I sought the thickness of a film with (10-10) faces at which the band gap of AlN (wurtzite) reaches 4.08 eV within 0.01 eV, using HSE06@PBE calculations in GPAW. The crystal structures were relaxed beforehand with LDA. Calculations can be carried out only at the following settings: 5.4, 10.7, 16.1 and 21.4 Å.

The first run, at 16.1 Å, gave 4.06 eV. With the result below the target and no direction yet known, I tried 5.4 Å next, which gave 3.82 eV. Since the result moved away from the target, I turned to the other side and calculated at 21.4 Å, finding 4.08 eV. This lies within the tolerance around the target of 4.08 eV, so I ended the search after three runs.